Finding the biaxial strain in the (001) plane that gives Zn5CdO6 (Pmm2) the wanted volume per atom

Question: at which biaxial strain in the (001) plane does Zn5CdO6 (Pmm2) reach a volume per atom of 12.470 Å³, to within 0.004 Å³? The answer comes from PET-OMAD-S calculations run in UPET 0.3.1. Keep in mind that results exist only at 0, +0.8, +1.6 and +2.4 %.

Starting at 0 %, we get 12.409 Å³. The value so far is too low. Since stretching a crystal usually gives it more volume, the next setting to try is +0.8 %, which gives 12.444 Å³.

Going by a straight line through the last two runs, the target should be at about +1.39 %. Running at the nearest setting, +1.6 %, gives 12.472 Å³. That counts as a match for the target, and the search ends here after three runs.